The aim of this experiment is to find the biaxial strain in the (001) plane at which MoAs (I4_1md) has a Fermi velocity of 3.527 ×10⁵ m/s, with a tolerance of 0.010 ×10⁵ m/s. The runs use PBE in FLEUR. The geometries come from a prior relaxation with PBEsol, a method other than the one used for the properties. Calculations are available only at the following settings: -1, -0.5, 0, +0.5 and +1 %.

At −0.5 %, the starting point, the calculation gives 3.350 ×10⁵ m/s. The value is too low so far. To learn how it responds, the next run is at −1 %, giving 3.282 ×10⁵ m/s. A straight line through the last two runs reaches the target at about +0.80 %. The nearest available setting is +1 %, which gives 3.527 ×10⁵ m/s. The deviation from the target is now within the tolerance. The search therefore ends after three runs.